### Screening crystals that contain yttrium by Debye temperature

Using PET-OMAD-S in UPET 0.3.1, we calculate the Debye temperature of 12 crystals that contain yttrium one after another until one reaches 539.7 K within 10.0 K. For every candidate, the mean atomic mass is already known and appears in the following table.

```
candidate           mean atomic mass (u)
YZrB4 (Pmmm)                          37
Y2Ge2O7 (C2/m)                        40
Y4P3S (Pm-3m)                         60
Y2ScAlGaIn3N8 (Cm)                    48
Y3ScAg4 (Im-3m)                       93
Y2GaN3 (P3m1)                         48
YScNi2Bi2 (P-4m2)                    112
Y2GaSn2Sb (Amm2)                     101
YScSi2O7 (C2)                         27
Y2ScInN4 (Cm)                         49
Y3InN4 (I4/mmm)                       55
YInN2 (P4/nmm)                        58
```

Among crystals that contain yttrium, a higher mean atomic mass mostly goes with a lower Debye temperature in earlier results. We use this trend to choose the next candidate.

The search begins with Y2ScInN4, which yields 556.8 K.

Since the result is too high, the next candidate has a higher mean atomic mass. For Y3InN4 (55 u), we obtain 539.7 K.

With 539.7 K, Y3InN4 satisfies the target of 539.7 K, and the search ends after two runs.